# Search among crystals of three elements for a prescribed minimum direct gap

The minimum direct gap of 11 crystals of three elements is computed candidate by candidate at the r2SCAN level in GPAW until a value of 2.2 eV within 0.1 eV is obtained. Structural relaxation was performed separately, using PBEsol, before the properties were computed.

For every candidate, the mean atomic mass is already available and is listed below.

\begin{tabular}{lrr}
\hline
candidate & structure & mean atomic mass (u) \\
\hline
Ta2ZnO6 & P4\_2/mnm & 58.1 \\
LiNbO3 & P4mm & 29.6 \\
Na6BiSb & P-6m2 & 58.6 \\
Al2GaP3 & P3m1 & 36.1 \\
YScO3 & P3m1 & 36.4 \\
InBN2 & I-42d & 38.4 \\
Al5InSb6 & P3m1 & 81.7 \\
CaZn2P2 & P-3m1 & 46.6 \\
Ga2InN3 & I-4m2 & 49.4 \\
LaYO3 & P-6m2 & 55.2 \\
ScAgO2 & R-3m & 46.2 \\
\hline
\end{tabular}

In previous results for crystals of three elements, the mean atomic mass and the minimum direct gap tend to move in opposite directions, so a higher mean atomic mass is taken to indicate a smaller minimum direct gap when candidates are selected. A value of 4.6 eV is obtained for YScO3, the first candidate. The value exceeds the target, so a candidate with a higher mean atomic mass is chosen. For Na6BiSb (58.6 u), 0.6 eV is obtained. The target is estimated at a mean atomic mass of about 49.7 u by a straight line through the last two points, and Ga2InN3, with 49.4 u, is the closest remaining choice. It gives 1.1 eV. As the result is too low, InBN2 is calculated next, its mean atomic mass of 38.4 u being lower. It yields 2.2 eV. With this value, the target of 2.2 eV is reached, and this crystal was taken as the answer after four runs.